**Which share of As replaced by P gives the target lattice parameter b in Al2In3As5 (Imm2)**

Which share of As replaced by P gives Al2In3As5 (Imm2) a lattice parameter b of 20.58 Å, within 0.04 Å? This is found by calculation, with PBE in VASP. Runs are possible only at 0, 20, 60, 80 and 100 %.

First run at 0 %: the result is 21.25 Å. Since the first run sat at the edge of the available settings and its value was too high, the remaining settings all lie on one side. Of these, 60 % is tried next and gives 20.74 Å. Drawing a straight line through the last two results puts the target near 79 %. At 80 %, the nearest available, the value is 20.56 Å. The run at 80 % gives 20.56 Å, which meets the target of 20.58 Å.